At which biaxial strain in the (001) plane does the strain normal to the plane of CdTe (zinc blende) reach 0.61 %, within 0.10 %? We answer this with Stillinger-Weber calculations in LAMMPS 22 Jul 2025. Calculations are available only at -1.5, -0.75, +0.75 and +1.5 %.

A first calculation at -1.5 % yields 1.34 %. The current value is too high, and a crystal that is stretched in a plane usually gets thinner across it. The search therefore moves to +0.75 %, with -0.67 %. The linear estimate is about -0.68 %. Its nearest available setting, -0.75 %, returns 0.67 %. This meets the target of 0.61 % within tolerance, ending the search after three runs.